### Finding the pressure at which ZnAlGaSe4 (I-4) reaches a target lattice parameter a

To determine at which pressure the lattice parameter a of ZnAlGaSe4 (I-4) comes to 5.4598 Å (within 0.0040 Å), we performed a series of PBEsol calculations with the unnamed plane-wave code. Runs can be carried out only at 0, 0.5, 1 and 2 GPa, with no intermediate settings.

At 0 GPa, the initial run returns 5.5043 Å.

It is known that pressure usually shortens the lattice parameters. As the value reached so far is too high, the search moves to the side this points to, where 0.5 GPa gives 5.4810 Å.

According to a linear estimate from the last two runs, the target is reached at about 0.95 GPa. At 1 GPa, the closest available setting, we find 5.4591 Å.

With this result inside the tolerance, the search stops, having taken three runs in total.